Among 10 crystals with the zinc-blende structure, a crystal is sought whose minimum direct gap is 0.63 eV, within 0.10 eV. Each candidate is calculated in turn with WC, using Elk. Structural relaxation had been carried out earlier with PBEsol, not with the method of these calculations.

Each candidate's mean atomic mass is known beforehand and given in the table.

| candidate | mean atomic mass (u) |
|---|---|
| SiSn | 73.4 |
| CdS | 72.2 |
| AlP | 29.0 |
| CuBr | 71.7 |
| SiC | 20.0 |
| ZnS | 48.7 |
| MgS | 28.2 |
| BAs | 42.9 |
| ScN | 29.5 |
| AlN | 20.5 |

For crystals with the zinc-blende structure, previous results indicate that the minimum direct gap is mostly smaller where the mean atomic mass is higher. Candidates are chosen accordingly.

Starting with ScN, the result is 2.36 eV.

As the value is above the target, BAs is tried next, having a higher mean atomic mass (42.9 u). It yields 3.26 eV.

The result for BAs does not follow the rule of thumb and lies further from the target. Factors other than the mean atomic mass must matter, so the search is continued. Since the result is too high, CdS is chosen next for its higher mean atomic mass of 72.2 u. The result is 0.97 eV.

This is too high, so a crystal with a higher mean atomic mass is taken next: SiSn, whose mean atomic mass is 73.4 u. It gives 0.59 eV.

This matches the target of 0.63 eV within the tolerance, so the search is complete.